# A crystal with a prescribed band gap from among crystals of space group R3m that contain phosphorus

Which of 9 crystals of space group R3m that contain phosphorus reaches a band gap of 0.244 eV, within 0.060 eV? To answer this, I computed the band gap of one candidate at a time with r2SCAN+rVV10 in VASP 6.6.1. I took the crystal structures from earlier relaxations performed with PBE. The mean atomic mass of each candidate is already known and is listed in the table below.

```
candidate   mean atomic mass (u)
AlIn3AsP3                  67.41
Al4InAs2P3                 46.55
SnPbBiP                   141.47
In2SbP                     95.59
Ga3Sb2P5                   60.76
In2BiP                    117.40
Al2In3P5                   55.33
AlInSbP                    73.63
In2AsP                     83.88
```

Among crystals of space group R3m that contain phosphorus, a higher mean atomic mass has in earlier calculations mostly gone together with a smaller band gap, and I relied on this to choose the next candidate.

I started the search with Al4InAs2P3, whose band gap came out as 1.591 eV. This is too high, so I turned to a crystal with a higher mean atomic mass: In2SbP, whose mean atomic mass is 95.59 u. It gave 0.000 eV. A linear estimate from the last two results places the target near a mean atomic mass of 88.07 u. The nearest remaining candidate is In2AsP, with 83.88 u, which gave 0.252 eV. This agrees with 0.244 eV within the tolerance, so no further candidates needed to be examined.